For ZnGeN2 (R3m), we vary the thickness of a film with (11-20) faces until the ionisation energy matches 6.00 eV to within 0.02 eV, calculated with r2SCANh in the unnamed code. The crystal structures were relaxed beforehand with PBE. Calculations are available only at 4.8, 6.4, 8.1 and 9.7 Å.

Starting from 6.4 Å, the calculation gives 6.17 eV.

This is too high, and one run does not show which direction lowers it. A second run at 9.7 Å gives 5.86 eV.

Since the results at 6.4 Å and 9.7 Å bracket the target, we run at 8.1 Å, between them, and obtain 5.99 eV.

This value falls inside the tolerance, which concludes the search.